The question is at which biaxial strain in the (001) plane the volume per atom of LiCdAu2Pt4 (Pmmm) reaches 15.30 Å³, within 0.02 Å³. This can be answered with calculations using LDA in Quantum ESPRESSO 7.5. Of all the settings one might want, only -1.2, 0, +1.2 and +2.4 % can actually be computed.

At +2.4 % the result is 15.38 Å³. So far the result is too high, and because stretching a crystal usually gives it more volume, the search moves to 0 %. That run gives 15.19 Å³. The linear estimate from the last two runs is about +1.4 %. The nearest setting I can use is +1.2 %, and it gives 15.30 Å³. That is within tolerance of the target, so the search stops here.